Finding a target lattice parameter c among crystals of the WC type

We calculate the lattice parameter c of 15 crystals of the WC type one by one with MACE-MPA-0 in MACE until one lands within 0.0800 Å of 5.3527 Å. The table below lists the known mean atomic mass of each candidate.

```
candidate  mean atomic mass (u)
MoN                          55
NbC                          52
HfN                          96
NbP                          62
NbRu                         97
YTe                         108
InN                          64
FeCo                         57
MoB                          53
NiPt                        127
TiIn                         81
VC                           31
LuZr                        133
TiCo                         53
TiTe                         88
```

Within crystals of the WC type, a higher mean atomic mass mostly means a larger lattice parameter c, as earlier results show. This trend steers the selection.

The first candidate is TiIn, with a lattice parameter c of 4.8165 Å. That is too low, so the next candidate has a higher mean atomic mass: NbRu, at 97 u. It gives 4.3842 Å. The result for NbRu moves away from the target, against the rule of thumb, so mean atomic mass is not the only factor. The search continues. To raise the value, we pick a crystal with a higher mean atomic mass, LuZr at 133 u. It gives 5.3767 Å. This crystal fits the target of 5.3527 Å, and the search stops here.